## Matching a target band gap within crystals of space group P1

Which of 11 crystals of space group P1 has a band gap of 1.046 eV, within 0.100 eV? I calculate the band gap with r2SCAN in VASP 6.6.1, one candidate at a time.

The candidates and their known mean atomic mass are as follows.

```
candidate       mean atomic mass (u)
MgZnCdO3                          42
HfSnTeSe2S                       102
Zn12Te10SeS                       90
Ge2SnS4O2                         47
TaNbP2                            84
Zn4Sn4Sb2AsP5                     76
Rb8SiGeO8                         51
ZrZnCu2Se3S                       69
Mg3ZnSi2Sn2O12                    31
MgIn2SnAs4                        84
GaAlAs2                           62
```

For crystals of space group P1, earlier results link a higher mean atomic mass to a lower value of band gap in most cases. I pick candidates with this in mind.

First I calculate TaNbP2 and get 0.000 eV. Since this falls short, the next candidate should have a lower mean atomic mass. I choose GaAlAs2, at 62 u, and get 1.459 eV. A straight line through the last two results puts the target at a mean atomic mass of about 68 u. Of the candidates left, ZrZnCu2Se3S comes nearest, with 69 u, and it gives 1.091 eV. This crystal meets the target, and I end the search.